## Finding a crystal with a set effective electron mass among crystals that contain mercury

To find an effective electron mass of 0.45 mₑ, within 0.01 mₑ, among 13 crystals that contain mercury, we calculate the effective electron mass of single candidates in turn, with PBE+D3(BJ) in VASP.

Earlier calculations give the following values of band gap for the candidates.

| candidate | band gap (eV) |
|---|---|
| CdHg3Br8 (Pmm2) | 1.47 |
| CdHg3I8 (P-42m) | 1.23 |
| HgICl (P-4m2) | 0.74 |
| Zn2CdHgS4 (P3m1) | 0.78 |
| Cd2HgCl6 (C2/m) | 2.55 |
| Be3HgO4 (I-42m) | 1.62 |
| Hg3SeS2 (C2) | 0.88 |
| CdHgI4 (P-4m2) | 1.45 |
| HgBiO2 (C2/m) | 1.13 |
| MgHgI4 (P-4m2) | 1.75 |
| CdHgI2Br2 (Pmm2) | 1.42 |
| CdHgBr2Cl2 (P2_1/m) | 2.04 |
| Na2HgO2 (I4/mmm) | 1.72 |

To choose the next candidate, we use a trend seen in earlier results for crystals that contain mercury: where the band gap is larger, the effective electron mass is mostly larger as well.

The first candidate is CdHg3Br8, and its effective electron mass comes out as 0.26 mₑ.

Since we are below the target, we choose a crystal with a larger band gap. CdHgBr2Cl2, at 2.04 eV, gives 0.35 mₑ.

The value lies below the target. Moving to a larger band gap, we calculate Cd2HgCl6, whose band gap is 2.55 eV, and get 0.46 mₑ.

The search is finished, since this crystal comes close enough to 0.45 mₑ. It took three runs.